We searched for the share of Si replaced by Ge at which the density of Si3Sn (R3m) equals 4.2 g/cm³ to within 0.1 g/cm³. All runs used PBE as implemented in GPAW 26.7.0. The accessible settings are restricted to 0, 33.3, 66.7 and 100 %.

The starting point was 66.7 %, which gave 4.7 g/cm³. Since one run alone gives no direction and the value was too high, a second run followed at 100 %. It yielded 5.2 g/cm³. The last two runs define a straight line that meets the target at roughly 33 %. The nearest setting we could use was 33.3 %, and it gave 4.1 g/cm³. This meets the tolerance. In total, the search required three runs.